This study seeks the biaxial strain in the (111) plane that brings the volume per atom of LiAl (Fd-3m) to 15.272 Å³, within 0.060 Å³, by means of PBEsol calculations with VASP. In the present work, only the settings -2, -1, 0, +1 and +2 % were accessible to calculation.

The first run, at 0 %, gives 15.779 Å³.

The current value is too high. As stretching a crystal usually gives it more volume, the appropriate next setting is −1 %, for which the calculation returned 15.508 Å³.

A linear estimate based on the last two runs places the target near −1.9 %. The closest available setting is −2 %, which yields 15.233 Å³.

This falls within the tolerance, and the search is accordingly concluded.